Among 16 crystals that contain tantalum we look for a crystal whose density is 15.767 g/cm³ to within 0.300 g/cm³. Each candidate is calculated separately with SevenNet-0, using SevenNet 0.13.0. For all candidates the mean atomic mass is known in advance:

```
candidate           mean atomic mass (u)
TaW3Mo2 (Amm2)                     154.1
TaCo2Ru (P4/mmm)                   100.0
TaPO4 (Cmcm)                        46.0
Ti2TaC3 (P-3m1)                     52.1
Sr2LaTaO6 (P4/mmm)                  59.1
Zr2TaWSi4 (Pm)                      82.4
Cs2YTa2O8 (P4/mmm)                  65.0
HfTaN2 (C2)                         96.9
TaNb2C3 (Cm)                        67.1
TiTaCo2 (Pmm2)                      86.7
TaAlSn2O6 (Fm-3m)                   54.1
NaLiTa2O6 (Amm2)                    48.8
ZrTaSi2Ge2 (C2)                     78.9
Ta3Cu2 (I4/mmm)                    134.0
Ba2TaBiO6 (R-3)                     76.1
TaNb3CN3 (P3m1)                     64.2
```

The choice is guided by a trend seen in earlier results for crystals that contain tantalum: where the mean atomic mass is higher, the density is mostly higher. We start with TaCo2Ru, which gives 12.711 g/cm³. The value is too low. Moving to a higher mean atomic mass, we calculate Ta3Cu2, whose mean atomic mass is 134.0 u, and obtain 13.931 g/cm³. The last value is too low. Choosing a higher mean atomic mass leads to TaW3Mo2, with a mean atomic mass of 154.1 u, which gives 15.577 g/cm³. With a result this close to 15.767 g/cm³, this crystal is the one looked for, and the search is complete.